The question is at what share of Zr replaced by Ti the static permittivity of ZrZnN2 (P3m1) equals 122.6, give or take 9.0. Each run is an r2SCAN calculation in the unnamed code. Only a fixed set of settings can be run here: 0, 33.3, 66.7 and 100 %.

The first run, at 0 %, gives 36.5. Too low on the first run, at the edge of the range. Only one direction is left to search. With 33.3 %, the result is 55.9. Closer, but not there yet. We continue to 66.7 % and get 126.3. Close enough to the target of 122.6. The search ends after three runs.